Search among crystals of two elements for a crystal with a prescribed band gap

To find a crystal among 10 crystals of two elements with a band gap of 1.40 eV (within 0.30 eV), candidates were calculated one after another at the r2SCAN+rVV10 level using the unnamed code. The previously known mean atomic masses of the candidates are collected in the following table.

| candidate | structure | mean atomic mass (u) |
|---|---|---|
| RbCl | CsCl type | 60.46 |
| CsH | CsCl type | 66.96 |
| BaF2 | Pnma | 58.44 |
| SrF2 | fluorite | 41.87 |
| Ta2O5 | I4/mmm | 63.13 |
| Sb2Te3 | tetradymite | 125.26 |
| LiCl | zinc blende | 21.20 |
| BN | zinc blende | 12.41 |
| ZrC | rock salt | 51.62 |
| MoSe2 | 2H-MoS2 type | 84.63 |

For crystals of two elements, earlier results indicate that the band gap is mostly smaller where the mean atomic mass is higher. We use this to guide the choice. Calculated first, RbCl has a band gap of 5.85 eV. The value lies above the target, and the next candidate, Sb2Te3, has a higher mean atomic mass of 125.26 u. It yields 0.27 eV. Being too low, this led us to a candidate with a lower mean atomic mass, namely MoSe2 (84.63 u), for which the calculation gives 0.98 eV. The value lies below the target, and the next candidate, CsH, has a lower mean atomic mass of 66.96 u. It yields 3.13 eV. The search therefore concludes without finding a suitable crystal. According to the guiding rule and the values obtained so far, the mean atomic mass of the wanted crystal should lie between 66.96 u and 84.63 u, but every untried candidate lies outside this window. The nearest value, 0.98 eV, was found for MoSe2.